Calculations with r2SCAN in GPAW were run one candidate at a time to find which of 14 crystals of space group Immm gives a minimum direct gap of 1.297 eV within 0.100 eV.

The table below records the mean nearest-neighbour distance of each candidate, as obtained in earlier calculations.

```json
[
  {"candidate": "Zr3SiO8", "mean nearest-neighbour distance (Å)": 1.917},
  {"candidate": "SnPb4S5", "mean nearest-neighbour distance (Å)": 2.952},
  {"candidate": "Ge2PbTe3", "mean nearest-neighbour distance (Å)": 2.997},
  {"candidate": "LiC", "mean nearest-neighbour distance (Å)": 1.730},
  {"candidate": "Hf3SiO8", "mean nearest-neighbour distance (Å)": 1.916},
  {"candidate": "Sc4InN5", "mean nearest-neighbour distance (Å)": 2.236},
  {"candidate": "Pb3Se2S", "mean nearest-neighbour distance (Å)": 3.025},
  {"candidate": "HfSiSn2O8", "mean nearest-neighbour distance (Å)": 1.912},
  {"candidate": "Pb5Se4S", "mean nearest-neighbour distance (Å)": 3.046},
  {"candidate": "Sr2PdO3", "mean nearest-neighbour distance (Å)": 2.178},
  {"candidate": "Si2GeSnO8", "mean nearest-neighbour distance (Å)": 1.825},
  {"candidate": "ZrTi3O8", "mean nearest-neighbour distance (Å)": 1.966},
  {"candidate": "Y2In3N5", "mean nearest-neighbour distance (Å)": 2.349},
  {"candidate": "ZrHf2O6", "mean nearest-neighbour distance (Å)": 2.191}
]
```

The candidates were ordered using a trend found in earlier results for crystals of space group Immm: those with a larger mean nearest-neighbour distance mostly had a smaller minimum direct gap.

The search started with Si2GeSnO8, which gave 3.354 eV. To bring the value down, a larger mean nearest-neighbour distance was needed. Y2In3N5, at 2.349 Å, was calculated and returned 0.791 eV. A linear estimate from the last two results placed the target near a mean nearest-neighbour distance of 2.246 Å. The closest remaining candidate, Sc4InN5 at 2.236 Å, returned 1.234 eV. This crystal fulfilled the target, 1.297 eV, and the search ended after three runs.